Search over biaxial strain in the (110) plane for a given in-plane stress of AlSb (zinc blende)

For AlSb (zinc blende), we look for the biaxial strain in the (110) plane at which the in-plane stress equals −3.194 GPa within a tolerance of 0.300 GPa. The answer is found by running PET-MAD-S 1.6 calculations in UPET at several settings. Calculations in this data set can be run only at -3, -1.5, +1.5 and +3 %, and no intermediate settings are available.

The first run, at +1.5 %, gives 1.495 GPa. The result up to here was too high. Given that more stretching needs more tensile stress, the appropriate next setting was −1.5 %, and it gave −1.585 GPa. A straight line through the last two runs reaches the target at about −3.1 %. The nearest available setting is −3 %, and the run there gives −3.305 GPa. As this lies within the tolerance of the target, the search ended at this point.